Task: find the biaxial strain in its plane at which the mean nearest-neighbour distance of GaTe (single layer) reaches 2.567 Å, within 0.001 Å. Calculations with r2SCAN in GPAW answer this. Permitted settings for the runs are -2, -1, 0, +1 and +2 %. Intermediate values are not available.

A first calculation at 0 % yields 2.552 Å.

The current value is too low, and stretching a crystal usually moves its atoms apart. The search therefore moves to +1 %. The result there is 2.559 Å.

A straight line through the last two runs reaches the target near +2.1 %. The nearest available setting, +2 %, gives 2.567 Å.

This is close enough to 2.567 Å. The search is complete.

The table below lists all runs described above, in the order in which they were made.

```
strain (%),mean nearest-neighbour distance (Å)
0,2.552
1,2.559
2,2.567
```